## Search for a given density of states at the Fermi level in crystals of space group P3m1

The search covers 15 crystals of space group P3m1 for a density of states at the Fermi level of 0.25 states/eV per atom, within 0.03 states/eV per atom. Each candidate is run separately with PBE in GPAW. The table lists the mean nearest-neighbour distance of each candidate, as known from earlier calculations.

| candidate | mean nearest-neighbour distance (Å) |
|---|---|
| Sn3C | 2.3773 |
| TaMoCN | 2.1993 |
| SiSn3 | 2.6940 |
| GeSn3 | 2.7399 |
| WMoC2 | 1.9808 |
| SiGe2Pb | 2.5205 |
| TaWCN | 2.2140 |
| Al3Sb2N | 2.3079 |
| TaWC2 | 2.0375 |
| NbSiSnC | 2.1031 |
| TiTaCN | 2.2119 |
| Si7C | 2.1939 |
| AlGaSbN | 2.1382 |
| ZnCuO2 | 1.9706 |
| Ga3Sb2As | 2.5911 |

The choice is guided by earlier results for crystals of space group P3m1: a larger mean nearest-neighbour distance has mostly come with a lower density of states at the Fermi level.

The first candidate, NbSiSnC, gives 0.99 states/eV per atom. To come down, the next choice is GeSn3, whose mean nearest-neighbour distance of 2.7399 Å is larger. It gives 0.08 states/eV per atom. The linear estimate from the last two results is a mean nearest-neighbour distance of about 2.6209 Å. The closest remaining candidate is Ga3Sb2As, at 2.5911 Å: 0.03 states/eV per atom. The result for Ga3Sb2As moved away from the target, against the rule of thumb, so mean nearest-neighbour distance is not all that counts. The search goes on. Since the result falls short of the target, the next candidate is chosen with a smaller mean nearest-neighbour distance. This is Sn3C, with a mean nearest-neighbour distance of 2.3773 Å, and its calculation yields 0.56 states/eV per atom. Linear estimate: a mean nearest-neighbour distance of about 2.5024 Å. Nearest remaining candidate SiGe2Pb (2.5205 Å), result 0.23 states/eV per atom. With this result the search has found its crystal, after five runs.